## Finding the biaxial strain in the (001) plane that gives Si2GeSn (P-4m2) the wanted in-plane stress

To find the biaxial strain in the (001) plane that brings the in-plane stress of Si2GeSn (P-4m2) to −1.248 GPa, within a tolerance of 0.200 GPa, a sequence of PBEsol calculations was run with VASP. It should be kept in mind that the available settings are limited to -2, -1, +1 and +2 %.

The opening run is made at +1 % and returns 1.163 GPa. The result so far was too high, and since more stretching needs more tensile stress, the next run used −1 %, which gave −1.252 GPa. Since this meets the target of −1.248 GPa within the tolerance, the search ended here, having required two runs in all.